Searching crystals of three elements for a target maximum zone-centre phonon frequency without LO shift

Search over 12 crystals of three elements for a maximum zone-centre phonon frequency without LO shift of 355.87 cm⁻¹ within 20.00 cm⁻¹. Method: PET-OMAD-S in UPET, one candidate per run.

Candidates with their known mean atomic mass:

```
candidate  structure  mean atomic mass (u)
GaAl3N4        P-4m2                    26
Zn3Pt3Sb2       Pmm2                   128
SrTiSi2       Pmc2_1                    48
ScAlPd2      Heusler                    71
TaRu3C4         Cmmm                    67
Pt2RhTe6        C2/m                   140
W3Mo2Si10       C2/m                    68
In5P3N2         Imm2                    70
Cu2TeS          P3m1                    72
LiTaSe3         R-3c                    85
YZrN2           R-3m                    52
BaTaTe3     P6_3/mmc                   140
```

Guide: for crystals of three elements, earlier results show a lower maximum zone-centre phonon frequency without LO shift mostly where the mean atomic mass is higher. The first run, for LiTaSe3, gives 335.23 cm⁻¹. Too low, hence Cu2TeS, with mean atomic mass 72 u, which is lower. It gives 343.94 cm⁻¹. This matches 355.87 cm⁻¹ within the tolerance, so this crystal is the one looked for.